This search looks for the strain along [111] under uniaxial stress at which the volume per atom of AlPtMo6 (Pm-3) equals 15.142 Å³, to within 0.006 Å³. All runs are done with PBEsol in GPAW 26.7.0. The search is limited to the settings 0, +0.75, +1.5 and +2.25 %, since runs are possible there and nowhere else.

A first run at 0 % gives 15.066 Å³.

The current result is too low, and stretching a crystal usually gives it more volume. The search therefore continues with +0.75 %, which gives 15.104 Å³.

A linear estimate from the last two runs points to about +1.50 %. The closest setting on offer is +1.5 %. It gives 15.144 Å³.

This is within the tolerance, and the search ends after three runs.